At which pressure does the band gap of GeBi4Te7 (P-3m1) reach 0.377 eV, within 0.009 eV? I answer this with rev-vdW-DF2 calculations in Quantum ESPRESSO. Only the following settings can be used for a run: 0, 1, 2, 3 and 4 GPa.

My first run is at 0 GPa and gives 0.402 eV. Because the first run, at the end of the range, gave a value that was too high, I could only move in one direction. I chose 1 GPa and obtained 0.358 eV. Between the neighbouring settings 0 GPa and 1 GPa the result passes 0.377 eV, but it lands within the tolerance at neither. The nearest result is 0.358 eV, at 1 GPa. A straight-line estimate places the target at about 0.6 GPa.